**Screening of crystals that contain gold for elastic constant C33**

The task is to identify which of 13 crystals that contain gold has an elastic constant C33 of 88.95 GPa, within 5.00 GPa. The elastic constant C33 is calculated for one candidate at a time with MACE-MPA-0 in MACE. The candidates and their mean nearest-neighbour distance, as obtained in earlier calculations, are listed in the table below.

| candidate | structure | mean nearest-neighbour distance (Å) |
|---|---|---|
| AuSn | NiAs type | 2.868 |
| V8Au | I4/mmm | 2.539 |
| CaNiAuP2 | I-4m2 | 2.518 |
| Mn2Au3Rh3 | P-4m2 | 2.768 |
| ZnCo3Au3Pd | P4mm | 2.693 |
| InCu2AgAu2 | I4mm | 2.699 |
| CdAu2Pt2Ge | P-6m2 | 2.725 |
| RbAuTe2 | P6_3/mmc | 3.087 |
| GdAuSb2 | P4/nmm | 3.036 |
| GaAu2Sn2Sb | P-4m2 | 2.878 |
| In2Au3Pd3 | R-3m | 2.787 |
| SrAu2SnO4 | P-3m1 | 2.094 |
| Cu2Ag3AuSn2 | R3m | 2.837 |

The selection relies on a trend seen in earlier results for crystals that contain gold: those with a larger mean nearest-neighbour distance mostly have a lower elastic constant C33.

The initial candidate is Mn2Au3Rh3, which gives 215.17 GPa. With the result too high, a candidate with a larger mean nearest-neighbour distance is selected, namely RbAuTe2 at 3.087 Å. It yields 55.77 GPa. Using a linear estimate from the last two results, the target corresponds to a mean nearest-neighbour distance of about 3.021 Å. GdAuSb2 is closest with 3.036 Å, and its calculation yields 87.99 GPa. This is the crystal in question, and no further candidates are examined.